### Biaxial strain in the (11-20) plane needed for a chosen band gap in In2O3 (R-3c)

This search uses PBEsol in VASP 6.6.1 to find out at which biaxial strain in the (11-20) plane the band gap of In2O3 (R-3c) comes to 1.132 eV, within 0.006 eV. For this, the options are -1.5, -0.75, 0, +0.75 and +1.5 %, with nothing outside that list.

Run one is at 0 % and comes out at 1.085 eV. The result falls short of the target. To see which way to go, a second run at +1.5 % follows, giving 0.989 eV.

Using a straight line through the two latest runs, the estimate is about -0.73 %. The nearest setting available is -0.75 %. Result: 1.119 eV. The result moved toward the target without reaching it, so -1.5 % comes next. It gives 1.149 eV. This one has no exact answer. -1.5 % and -0.75 % sit next to each other and their results enclose 1.132 eV, but both are outside the tolerance. -0.75 % gives the closest value, 1.119 eV. Drawing a straight line between the two results, the target would be reached at around -1.07 %.